## Looking through crystals with the spinel structure for the right minimum optical phonon frequency

Goal: find a crystal among 10 crystals with the spinel structure with a minimum optical phonon frequency of 62.6 cm⁻¹ ± 3.0 cm⁻¹. Each candidate gets its own PET-OMat-S run in UPET. Earlier calculations give the mean nearest-neighbour distance of every candidate, listed below.

\begin{tabular}{lr}
\hline
candidate & mean nearest-neighbour distance (Å) \\
\hline
Sc2FeSe4 & 2.5311 \\
HfFe2O4 & 2.0339 \\
Al2CdS4 & 2.4579 \\
Mg2GeO4 & 1.8863 \\
Sc2NiSe4 & 2.4848 \\
La2MgS4 & 2.6568 \\
MgAl2S4 & 2.4347 \\
CaAl2S4 & 2.4986 \\
ZnCr2Te4 & 2.7016 \\
ZrFe2O4 & 2.0471 \\
\hline
\end{tabular}

Among crystals with the spinel structure, a larger mean nearest-neighbour distance has mostly gone with a lower minimum optical phonon frequency in earlier results, so the search uses that as a guide. Candidate 1 is ZrFe2O4, with a minimum optical phonon frequency of 132.3 cm⁻¹. Too high. Going to a larger mean nearest-neighbour distance, I picked MgAl2S4 (2.4347 Å), which gives 130.8 cm⁻¹. The result is above the target, so the next candidate should have a larger mean nearest-neighbour distance. ZnCr2Te4 has 2.7016 Å and comes out at 64.1 cm⁻¹. That matches the target of 62.6 cm⁻¹, and the search is done after three runs.